I looked for the biaxial strain in its plane at which the electron affinity of CaH2O2 (single layer) hits 0.73 eV (tolerance 0.01 eV), using LDA in GPAW 26.7.0. The crystal structures used here were relaxed with PBE first. Runs are only available at 0, +0.75, +1.5 and +3 %.

I started at +0.75 % and got 0.76 eV. That is too high, and one run doesn't tell which way to go, so I tried +1.5 %: 0.79 eV. Drawing a straight line through the last two results gives about 0.00 %. At 0 %, the closest setting, the result is 0.73 eV. That is close enough, so the search stops after three runs.